# TiNiSi2Ge2 (C2): lattice parameter b as controlled by pressure

The aim is to find the pressure at which TiNiSi2Ge2 (C2) has a lattice parameter b of 7.9174 Å (tolerance 0.0300 Å). Calculations were run with PET-OMat-S in UPET. The available settings are limited to 0, 5, 10 and 20 GPa.

The first run, at 10 GPa, gives 7.9765 Å. It is known that pressure usually shortens the lattice parameters. As the value at this point was too high, 20 GPa was chosen next and returned 7.8207 Å. The settings 10 GPa and 20 GPa are adjacent, and their results bracket 7.9174 Å. Neither is close enough, so no setting is accepted. The nearest result is 7.9765 Å, from 10 GPa, and a straight line between the two points crosses the target at about 13.8 GPa.